This section follows a search for the pressure that gives InAlSb2 (R3m) a density of 5.250 g/cm³, within 0.020 g/cm³, the density being calculated with PET-MAD-S 1.6+D3(BJ) in UPET 0.3.1. Only the settings 0, 1, 2 and 4 GPa are open to calculation, which means that the value in question has to be located within this fixed set.

At 0 GPa, the starting point, the result is 5.059 g/cm³. It is known that pressure raises the density. With the current value too low, this fixes the side on which the search must continue, and the run with 1 GPa returned 5.163 g/cm³. Drawing a straight line through the last two points, one expects the target near 1.8 GPa. The run at 2 GPa, the nearest setting to this, yields 5.260 g/cm³. The result falls within the tolerance of the target, and the search is complete after three runs.